The task is to find, among 11 crystals of space group F-43m, a crystal whose transverse speed of sound is 3.4 km/s, with a tolerance of 0.1 km/s. Each candidate is calculated in turn using PET-OMat-S in UPET.

The candidates, with their known mean atomic mass, are listed in the following table.

```
candidate,mean atomic mass (u)
AlGa6InSb8,95.89
Li2ZnGe,37.97
KNdMgHg,102.06
Fe2CoGe,60.81
TiMnRhGe,69.59
TaNbW2,160.38
Co4WMo,85.92
MoTeS,85.20
GdMgIr4,158.41
LuYFe4,81.21
TiNi4W,77.75
```

For crystals of space group F-43m, previous results indicate that the transverse speed of sound is mostly lower where the mean atomic mass is higher. The search makes use of this when choosing the next crystal.

First, GdMgIr4 is calculated, giving 1.7 km/s.

As the result lies below the target, the next choice is TiMnRhGe, with a lower mean atomic mass of 69.59 u. It gives 3.5 km/s.

That matches the target, 3.4 km/s, and the search ends here.